Our task is to find, among 8 crystals of space group P3m1, a crystal whose transverse speed of sound equals 2.366 km/s within 0.070 km/s. Calculations with MACE-MPA-0 in MACE are carried out for one candidate at a time. Earlier work has established the volume per atom of all candidates. The values are as follows.

```json
[
  {"candidate": "TaVMo", "volume per atom (Å³)": 15.9},
  {"candidate": "TaNb4CN4", "volume per atom (Å³)": 11.1},
  {"candidate": "NbMoN", "volume per atom (Å³)": 12.7},
  {"candidate": "TiNbVN3", "volume per atom (Å³)": 9.7},
  {"candidate": "AlGaTlP3", "volume per atom (Å³)": 22.9},
  {"candidate": "Zr5Hf3N8", "volume per atom (Å³)": 12.0},
  {"candidate": "Fe2NiIr", "volume per atom (Å³)": 12.8},
  {"candidate": "CoRhRu", "volume per atom (Å³)": 13.2}
]
```

For crystals of space group P3m1, earlier results indicate that the transverse speed of sound is mostly lower where the volume per atom is larger. The choice of candidate is guided accordingly.

The first candidate is Zr5Hf3N8. Its transverse speed of sound comes out as 3.913 km/s.

Since the value is too high, the next candidate should have a larger volume per atom. We choose TaVMo (15.9 Å³), which gives 2.319 km/s.

This crystal is therefore the one sought, and the search ends here.